Screening crystals of three elements for a chosen minimum direct gap

Which of 11 crystals of three elements has a minimum direct gap of 2.236 eV, within 0.090 eV? The search answers this by calculating one candidate at a time with MS2 in VASP. The crystal structures had been relaxed with PBE before these calculations.

The following table gives the mean atomic mass of each candidate, known beforehand.

| candidate | structure | mean atomic mass (u) |
|---|---|---|
| WSnO5 | Pm | 54.65 |
| LiNbO3 | P4/mbm | 29.57 |
| Hg2As3I | C2/c | 125.47 |
| ZrGeO3 | Amm2 | 42.37 |
| K2SnCl6 | P4/mnc | 45.51 |
| In3AsP2 | Imm2 | 80.22 |
| PbZrO3 | Amm2 | 69.28 |
| TaNbS5 | Pmn2_1 | 62.02 |
| CdSn3O4 | Cm | 66.57 |
| Hf3Si3N8 | Pm | 52.27 |
| TiPbS3 | Amm2 | 70.25 |

Among crystals of three elements, a higher mean atomic mass mostly goes with a smaller minimum direct gap. The search uses this to pick candidates. The first candidate is CdSn3O4. Its minimum direct gap comes out as 0.875 eV. This is below the target. The next crystal is LiNbO3, whose mean atomic mass of 29.57 u is lower. It gives 2.217 eV. This value is close enough to the target. No further crystal is checked.